Which of 10 crystals that contain sulfur has a band gap of 1.06 eV, within 0.05 eV? We calculate the band gap for one candidate at a time with PBEsol in VASP. The table below gives the formation energy for each candidate, as obtained in earlier calculations.

```
candidate,structure,formation energy (eV/atom)
Pd4S,P-42_1c,-0.23
Zn2Hg2Te2SeS,P3m1,-0.32
AlGaS3,R32,-0.83
Be3Cd3Se5S,P3m1,-0.59
HfSnS4,P2_1,-0.88
NaInS2,R-3m,-0.91
Mg4TeSe2S,P3m1,-1.14
Pb4Te2SeS,Pmmm,-0.40
Mg2Cu4Te3S3,P3m1,-0.44
Sn4Se5S3,Cm,-0.37
```

Among crystals that contain sulfur, a higher formation energy has mostly gone together with a smaller band gap in earlier results. This helps us decide which candidate to try.

For the first candidate, Sn4Se5S3, the calculation gives 0.24 eV.

That is too low, so next comes a crystal with a lower formation energy: AlGaS3, whose formation energy is −0.83 eV/atom. It gives 1.34 eV.

The value is too high. Be3Cd3Se5S has a higher formation energy, namely −0.59 eV/atom, so it comes next, giving 1.05 eV.

This is the crystal we were looking for, and the search ends here.